For Cu2O (Pn-3m), we search for the share of Cu replaced by Ag that gives a lattice parameter a of 4.226 Å within 0.030 Å. The runs use r2SCAN in the unnamed plane-wave code. Calculations are available only at 0, 25, 75 and 100 %.

The search begins at 100 %, with a result of 4.757 Å. The search began at an end of the available settings. That result exceeds the target. The next candidate is 75 %, on the only side left. It yields 4.668 Å. This moves toward the target but falls short. At 25 %, further on, the result is 4.468 Å. The value moved the right way but not far enough. Going on to 0 % gives 4.246 Å. This value is close enough to 4.226 Å. The search is complete after four runs.